At which pressure does the mean nearest-neighbour distance of La2InAgSb4 (P-4m2) come to 3.0862 Å, within 0.0040 Å? The question was answered with PET-MAD-S 1.6 calculations carried out in UPET. Runs are available at 0, 1.5, 3 and 6 GPa and at no other settings, which means the setting in question can only be one of these.

A first calculation at 0 GPa yields 3.1227 Å.

It is known that pressure usually brings the atoms closer together. With the current value too high, this pointed the search toward 3 GPa, and the run there gave 3.0847 Å.

That is close enough to 3.0862 Å to fall within the tolerance, and no further runs were needed.